# Determination of the biaxial strain in the (11-20) plane that sets the strain normal to the plane of InAg2Au (P3m1)

Target: a strain normal to the plane of 3.46 % for InAg2Au (P3m1), within 0.40 %. Variable: biaxial strain in the (11-20) plane. Method: PBE in VASP 6.6.1. For this search, runs are limited to -2.4, -1.2, +1.2 and +2.4 %.

Starting point: +1.2 %, with a result of -2.13 %. The current value is too low. Since a crystal that is stretched in a plane usually gets thinner across it, the next run moves to -2.4 %, which gives 4.31 %.

Between -2.4 % and +1.2 % the value crosses the target. At -1.2 % the result is 2.44 %. Final state of the search: no setting within the tolerance. The results for the neighbouring settings -2.4 % and -1.2 % enclose 3.46 %. Of the two, -2.4 % comes closest, at 4.31 %. The straight-line estimate for reaching the target is about -1.9 %.